Which of 11 crystals that contain selenium has a maximum zone-centre phonon frequency without LO shift of 433.09 cm⁻¹, within 8.00 cm⁻¹? The maximum zone-centre phonon frequency without LO shift is calculated with Stillinger-Weber in LAMMPS, one candidate at a time. Each candidate is listed with its mean atomic mass, which is known beforehand.

```
candidate,structure,mean atomic mass (u)
ZnCd2SeS2,I-4m2,72.2
Zn3TeSeS,Imm2,72.5
Hg2SeS,P6_3mc,128.1
Zn2SeS,P6_3mc,60.4
Zn6Te5Se,P31m,92.4
Zn3Te2Se,P3m1,88.4
Zn4Te2SeS,Pmm2,78.5
Hg5TeSe3S,Imm2,140.0
CdHg2Se3,Cm,125.1
Cd6TeSeS4,R3,84.1
Cd4Te3Se,P3m1,113.9
```

Earlier results for crystals that contain selenium show that a higher mean atomic mass mostly goes with a lower maximum zone-centre phonon frequency without LO shift. This is used to guide the choice of candidates. The search is begun with Cd4Te3Se, for which 235.39 cm⁻¹ is obtained. As the value lies below the target, Zn2SeS is selected, having a lower mean atomic mass of 60.4 u. It gives 445.62 cm⁻¹. A straight line through the last two results puts the target at a mean atomic mass of about 63.6 u. Of the remaining candidates, ZnCd2SeS2 comes nearest (72.2 u) and gives 433.03 cm⁻¹. This is the crystal that was sought, and the search ends after three runs.